### Adjustment of strain along [110] under uniaxial stress to reach the required volume per atom of CsTlCl3 (Fm-3m)

At which strain along [110] under uniaxial stress does the volume per atom of CsTlCl3 (Fm-3m) come to 34.59 Å³, within 0.01 Å³? Calculations with rSCAN in VASP answer this. Runs are available only at the following settings: -1, 0, +1 and +2 %.

The search starts at +1 %, which gives 34.71 Å³.

Stretching a crystal usually gives it more volume. With the value too high, this points to -1 % as the next setting. Result: 34.59 Å³. This satisfies the tolerance, so no further runs are needed. Total: two runs.